**The biaxial strain in the (010) plane needed for a set band gap of ZnSiN2 (Pna2_1)**

At which biaxial strain in the (010) plane does the band gap of ZnSiN2 (Pna2_1) reach 4.567 eV, within 0.010 eV? Answered by TASK calculations in GPAW 26.7.0. Structures were relaxed beforehand with r2SCAN. Only 0, +0.8, +1.6 and +2.4 % are available as settings.

Start at 0 %, giving 4.608 eV. Since the first run already sat at an end of the range and came out too high, the search can only move the other way. +1.6 % gives 4.460 eV. By a linear estimate the target lies at about +0.44 %. Next run at +0.8 %, the nearest setting: 4.541 eV. The search ends with no setting in tolerance. The results for the neighbouring settings 0 % and +0.8 % bracket the target of 4.567 eV. +0.8 % comes closest, at 4.541 eV. Interpolating linearly between them gives about +0.49 %.